Finding the biaxial strain in the (0001) plane that gives GaAlP2 (R3m) a chosen density

Calculations with PBE in GPAW are used to find the biaxial strain in the (0001) plane at which the density of GaAlP2 (R3m) comes to 2.958 g/cm³, within 0.008 g/cm³. The choice is limited to 0, +1.2, +2.4 and +3.6 %, since these are the only settings at which runs can be made.

The first run, at 0 %, gives 3.119 g/cm³.
It is known that stretching a crystal usually lowers its density. As the value obtained so far is too high, the search moves to +2.4 %, and the result there is 3.007 g/cm³.
A linear estimate from the last two results places the target near +3.4 %, so the next run is at +3.6 %, the closest setting. It gives 2.954 g/cm³.
This is close enough to the target to fall within the tolerance, and the search finishes with three runs.